**The maximum zone-centre phonon frequency without LO shift as a selection criterion for crystals that contain nitrogen**

The task is to find, among 13 crystals that contain nitrogen, one with a maximum zone-centre phonon frequency without LO shift of 1062 cm⁻¹ ± 70 cm⁻¹. Candidates are calculated one after another with PET-MAD-S 1.6+D3(BJ) in UPET.

The mean nearest-neighbour distance of each candidate is known from earlier calculations and is listed in the table below.

```
candidate  structure  mean nearest-neighbour distance (Å)
YAlGaN3         P3m1                               2.1551
B2PN           P-6m2                               1.6755
Y2ScInN4        C2/m                               2.3224
LiC2N3          Cmcm                               1.3530
Si3Ge3N8          C2                               1.7534
SiGeN2           R3m                               1.8130
Si2SnN4         Imma                               1.8566
YGaIn2N4          Cm                               2.0602
HgH4C3I2N        P-1                               1.5578
Y3Al5N8         Cmm2                               2.0736
YGa2N3         P-3m1                               2.1933
SrCa2SbN      P4/mmm                               2.6537
ScAlN2        P4/mmm                               2.1385
```

For crystals that contain nitrogen, earlier results suggest that the mean nearest-neighbour distance and the maximum zone-centre phonon frequency without LO shift mostly move in opposite directions. Candidates with a larger mean nearest-neighbour distance are therefore expected to have a lower maximum zone-centre phonon frequency without LO shift.

We start with SrCa2SbN. Its maximum zone-centre phonon frequency without LO shift comes out as 324 cm⁻¹.

The value is too low, so the search turns to a smaller mean nearest-neighbour distance: Y2ScInN4, at 2.3224 Å, gives 585 cm⁻¹.

Assuming a linear relation through the last two results, the target corresponds to a mean nearest-neighbour distance of about 1.7169 Å. The remaining candidate closest to this is Si3Ge3N8, with a mean nearest-neighbour distance of 1.7534 Å, and it yields 939 cm⁻¹.

Joining the last two results by a straight line gives a mean nearest-neighbour distance of roughly 1.5557 Å for the target. The nearest candidate left is HgH4C3I2N (1.5578 Å), and it gives 3146 cm⁻¹.

A linear estimate from the last two results places the target near a mean nearest-neighbour distance of 1.7425 Å. The closest remaining candidate is B2PN, with 1.6755 Å, which yields 1392 cm⁻¹.

The search is concluded at this step. Given the rule that guided it and the values obtained, the mean nearest-neighbour distance sought lies between 1.6755 Å and 1.7534 Å. Among the candidates that have not been tried, there is none in this range. For comparison, the closest result was that of Si3Ge3N8, at 939 cm⁻¹, after five runs in total.